The task was to identify which of 9 crystals of space group P4/nmm that contain oxygen has an effective hole mass of 1.84 mₑ within 0.05 mₑ. The effective hole mass was computed successively for individual candidates with r2SCAN+D3(BJ) in VASP 6.6.1.

For each candidate, the minimum direct gap is already available from earlier calculations and is given in the table below.

| candidate | minimum direct gap (eV) |
|---|---|
| LaCuSeO | 1.85 |
| CdSnO2 | 1.33 |
| PbO | 2.67 |
| MgSnO2 | 1.99 |
| BiClO | 3.42 |
| BaO | 4.05 |
| ZnSnO2 | 1.62 |
| BiBrO | 2.77 |
| LiHO | 5.08 |

Among crystals of space group P4/nmm that contain oxygen, a larger minimum direct gap has mostly been found together with a larger effective hole mass in earlier results, and the selection of candidates was guided accordingly.

1. For CdSnO2, the first candidate, the calculation yields 0.63 mₑ.
2. With the value below the target, the search moved to BiClO, a crystal with a larger minimum direct gap (3.42 eV), which gives 1.05 mₑ.
3. As the result falls short of the target, we turned to a crystal with a larger minimum direct gap, namely LiHO (5.08 eV), which yields 1.84 mₑ.

As this value matches the target within the tolerance, the search ends with this crystal, after three runs in total.